Calculations with HSE06@PBE in GPAW are used to establish the pressure that gives Ga2O3 (R-3c) a band gap of 4.202 eV, to within 0.020 eV. The calculations were performed on structures previously relaxed at the PBE level. Only the settings 0, 1.5, 3 and 6 GPa can be used for runs.

A first calculation is made at 0 GPa, with the result 4.043 eV. At the outermost setting used in the first run, the value came out too low, which leaves only the settings on one side. Of these, 3 GPa is taken next and gives 4.211 eV. The target of 4.202 eV is thus reached within the tolerance, and the search ends here.